At which biaxial strain in the (001) plane does the band gap of Ba2Cd2BiAsF2 (P4mm) reach 0.53 eV, within 0.01 eV? Calculations with PBE in VASP answer this. Runs can only be done at -1, -0.5, 0, +0.5 and +1 %. Nothing in between is available.

Starting at 0 %, the calculation returns 0.48 eV. Too low so far, and one run alone gives no direction. At +1 %, the second run yields 0.41 eV. From a linear estimate through the last two points, the target lies near -0.71 %. The closest available setting, -0.5 %, yields 0.52 eV. This lies within the tolerance, and the search ends.